For Sb2Se3 (Pnma), I want the biaxial strain in the (100) plane that puts the minimum direct gap at 1.34 eV, within 0.01 eV. The runs use HSE06+D3 in VASP. Runs were possible only at -3, -2, -1 and 0 %, so the answer is limited to these settings.

Starting at 0 %, I get 1.46 eV. At the extreme setting used first, the computed value is too high. The remaining settings lie on a single side, and −2 % is taken next. It gives 1.38 eV. A straight line through the last two runs reaches the target at about −3.0 %. The nearest available setting is −3 %, which gives 1.34 eV. This result is within the tolerance, which ends the search after three runs.